Calculations with PBEsol in VASP 6.6.1 are used, one candidate at a time, to find which of 12 crystals of three elements reaches a minimum direct gap of 3.16 eV, allowing 0.20 eV. Structural relaxation was done separately, with r2SCAN, prior to the calculations reported here. Already known for all of them, the mean atomic mass is shown in the following table.

| candidate | structure | mean atomic mass (u) |
|---|---|---|
| CaZrO3 | P4mm | 35.9 |
| Ga5InN6 | P3m1 | 45.6 |
| BaCd2P2 | P-3m1 | 84.8 |
| InP3O9 | Cc | 27.1 |
| Ag4WO4 | I4/mmm | 75.5 |
| Ca4P2O | I4/mmm | 34.0 |
| AlBN2 | Pmc2_1 | 16.5 |
| CaTiO3 | I4/mcm | 27.2 |
| AgGaS2 | I-42d | 60.4 |
| Cs3TaO8 | I-42m | 59.0 |
| CuSbSe2 | Pnma | 85.8 |
| SiGeO4 | Cmmm | 27.5 |

Within crystals of three elements, previous results suggest that a higher mean atomic mass usually comes with a smaller minimum direct gap, so the mean atomic mass serves as a guide.

Starting with Ag4WO4, the calculation gives 0.94 eV. Since the result lies below the target, the next candidate should have a lower mean atomic mass. The crystal Ga5InN6, with 45.6 u, gives 0.78 eV. With Ga5InN6 the value went the wrong way, despite what the mean atomic mass suggested, so more than the mean atomic mass is at work here. Further candidates follow. To bring the result up, a crystal with a lower mean atomic mass is needed, and AlBN2, with a mean atomic mass of 16.5 u, gives 4.59 eV. A straight line through the last two results puts the target at a mean atomic mass of about 27.4 u. Of the candidates left, SiGeO4 comes nearest, at 27.5 u, and gives 3.22 eV. The result lies within the allowed deviation from the target, and this crystal ends the search.